Among 13 crystals that contain gallium, we want one whose longitudinal speed of sound comes to 4.17 km/s, within 0.09 km/s. The calculations use PET-OMAD-S in UPET, one candidate at a time. The mean atomic mass is already known for every candidate. Here it is:

```
candidate,mean atomic mass (u)
GaIn2S3 (P-3m1),66
Mg2AlGaAu4 (P-3m1),117
Ga3AsP2 (I-4m2),58
AlGa3Sb3P (Pm),79
Al2GaIn2SbAs4 (Cm),77
Ga3InAsN3 (Cm),55
Ti3Ga (P6_3/mmc),53
ZrGaNi2 (Heusler),70
GaN (rock salt),42
Ga6SbAs2P3 (C2),65
LiHfGa (P-6m2),85
SrGa2P2 (P6_3/mmc),58
Ga6InSb7 (R3m),99
```

To choose well, we use what earlier results show for crystals that contain gallium, namely that a higher mean atomic mass mostly comes with a lower longitudinal speed of sound. We begin with Ga6InSb7, and the result is 3.75 km/s. The value is below the target. We move to a lower mean atomic mass and pick LiHfGa, with 85 u, which gives 4.17 km/s. This is the one we were after, with the target of 4.17 km/s met, and the search ends after two runs.